Which of 12 chlorine-doped crystals has a substitution energy of 1.0 eV, within 0.2 eV? We calculate the substitution energy one candidate at a time with MACE-MPA-0 in MACE 0.3.16. Earlier work has given us the distance to the site's neighbours for all candidates, shown in the following table.

| candidate | crystal structure | defect | mean distance to neighbours (Å) |
|---|---|---|---|
| NbN | NiAs type | Cl-doped, cell of 36 atoms | 2.433 |
| Mg2TeS | Cm | Cl-doped, +2.4% biaxial strain in the (11-20) plane, cell of 32 atoms | 2.858 |
| Ti5Se4 | I4/m | Cl-doped, cell of 27 atoms | 2.594 |
| Sn3PbTe4 | Cmmm | Cl-doped, cell of 32 atoms | 3.265 |
| Zn5Cd2Se2S5 | R3m | Cl-doped, cell of 42 atoms | 2.690 |
| ZrHf5N6 | P2/m | Cl-doped, cell of 24 atoms | 2.474 |
| Sr3AlO | Pm-3m | Cl-doped, cell of 40 atoms | 2.833 |
| YB2C2 | P4/mbm | Cl-doped, cell of 30 atoms | 2.225 |
| GeSnSeS3 | C2/m | Cl-doped, cell of 24 atoms | 2.789 |
| Cd4Te3Se | Pmm2 | Cl-doped, cell of 32 atoms | 2.953 |
| Sr2TaGaO6 | I4/m | Cl-doped, cell of 40 atoms | 2.368 |
| TaNbC2 | P-6m2 | Cl-doped, cell of 32 atoms | 2.452 |

In earlier results for chlorine-doped crystals, distance to the site's neighbours and substitution energy mostly move in opposite directions: a larger distance to the site's neighbours tends to mean a lower substitution energy.

The first candidate is Cl-doped Sr2TaGaO6, with a substitution energy of 3.5 eV. That is too high, so the next candidate should have a larger distance to the site's neighbours: Cl-doped Zn5Cd2Se2S5, with 2.690 Å. It gives -0.1 eV. Linear estimate from the last two results: a distance to the site's neighbours of about 2.592 Å. The nearest remaining candidate is Cl-doped Ti5Se4, with 2.594 Å, and it gives 0.9 eV. With this result within the tolerance, we have found our crystal after three runs in total.